At which biaxial strain in the (001) plane does the volume per atom of Cu2GeSe3 (Imm2) reach 21.59 Å³ within 0.01 Å³? Determined by calculations with r2SCAN in GPAW. Only the settings -0.5, 0, +0.5 and +1 % are available for runs.

The first run, at 0 %, gives 21.67 Å³.
As stretching a crystal usually gives it more volume, a value that is too high points to −0.5 %. That run gives 21.59 Å³.
The search is complete after two runs, as this result lies within tolerance.